At what biaxial strain in the (110) plane does BaMnAsP (I4/mmm) reach a maximum atomic spin moment of 2.61 μB, to within 0.01 μB? Calculations with PBEsol in Quantum ESPRESSO 7.5 can settle this. Only the following settings are available for the runs: -1.6, -0.8, 0, +0.8 and +1.6 %.

A first calculation at -0.8 % comes out at 2.66 μB.

Too high, but a single run doesn't show the trend. A second run at -1.6 % gives 2.61 μB. That is within the tolerance, so the search stops here.